### Searching among crystals of space group P6_3mc that contain carbon for a crystal with a chosen maximum zone-centre phonon frequency without LO shift

Target for this search: a maximum zone-centre phonon frequency without LO shift of 703.6 cm⁻¹, within 10.0 cm⁻¹, among 15 crystals of space group P6_3mc that contain carbon. Candidates are calculated in turn with PET-OMat-S in UPET.

Each candidate's bulk modulus, taken from earlier calculations, appears in the following table.

| candidate | bulk modulus (GPa) |
|---|---|
| Sc5C3N | 117.57 |
| GePb3C2 | 52.96 |
| TaCrAlC | 159.43 |
| NbSiC2 | 183.80 |
| VSiC2 | 190.95 |
| HfTiC2 | 154.89 |
| TiAlWC | 173.00 |
| SnC | 119.56 |
| GeSn3C2 | 74.13 |
| TiCrAlC | 140.65 |
| Si3GeC2 | 136.08 |
| Si2SnC3 | 168.90 |
| TaAlC2 | 161.23 |
| VInC2 | 132.12 |
| Ti2AlMoC2 | 178.27 |

In earlier results for crystals of space group P6_3mc that contain carbon, bulk modulus and maximum zone-centre phonon frequency without LO shift mostly rise together: a higher bulk modulus goes with a higher maximum zone-centre phonon frequency without LO shift. This guides the choice.

Starting with Sc5C3N, the calculation gives 619.2 cm⁻¹. Since the result is too low, TiCrAlC is chosen next for its higher bulk modulus of 140.65 GPa, and it gives 675.9 cm⁻¹. From the last two results, a straight line points to a bulk modulus of about 151.93 GPa. Closest to that is HfTiC2, with 154.89 GPa, which gives 695.4 cm⁻¹. With this result the crystal that was looked for has been found.